The aim is to find, among 9 films with (11-20) faces that contain tellurium, one with an electron affinity of 4.133 eV (tolerance 0.030 eV). Each candidate is calculated in turn with SCAN in VASP. All crystal structures had been relaxed with PBEsol before these calculations.

The table lists the band gap of each candidate, taken from earlier calculations.

| candidate | crystal structure | film | band gap (eV) |
|---|---|---|---|
| Zn2TeSe(11-20) | P3m1 | 10.3 Å | 2.06 |
| SnPbTeS(11-20) | R3m | 8.6 Å | 1.00 |
| GeSn2Te2Se(11-20) | P3m1 | 6.4 Å | 0.41 |
| MgZn2Te3(11-20) | P3m1 | 8.7 Å | 2.42 |
| NaSbTeSe(11-20) | R3m | 10.6 Å | 0.95 |
| Sn2TeS(11-20) | R-3m | 8.5 Å | 0.79 |
| SnPbTeSe(11-20) | R3m | 6.6 Å | 0.44 |
| Zn2Cd2TeS3(11-20) | – | 8 Å, Te at the surface | 2.60 |
| CdTe(11-20) | wurtzite | 11.5 Å | 1.80 |

The choice is guided by earlier results for films with (11-20) faces that contain tellurium: where the band gap is larger, the electron affinity is mostly smaller. The search begins with NaSbTeSe(11-20), at 3.770 eV. Below the target, hence GeSn2Te2Se(11-20) next, whose band gap of 0.41 eV is smaller. Result: 4.233 eV. A straight line through the last two results puts the target at a band gap of about 0.53 eV. Closest among those left is SnPbTeSe(11-20) (0.44 eV), which gives 4.096 eV. The search ends without a match. The results so far and the search rule put the wanted band gap between 0.41 eV and 0.44 eV, and no untried candidate falls in that range. The closest result was that of SnPbTeSe(11-20), at 4.096 eV.